The question is this. At which biaxial strain in the (0001) plane does the mean nearest-neighbour distance of ZnBeTeSe (R3m) reach 2.3336 Å, within 0.0010 Å? Calculations with PET-MAD-S 1.6 in UPET 0.3.1 will answer it. The choice of setting is limited. A run can be made at -3, -2, -1 and 0 % only.

We begin at 0 %. The result is 2.3424 Å. So far the result is too high. It is known that stretching a crystal usually moves its atoms apart. The search therefore moves to -1 %. The value there is 2.3340 Å. This is within the tolerance. No further run is needed.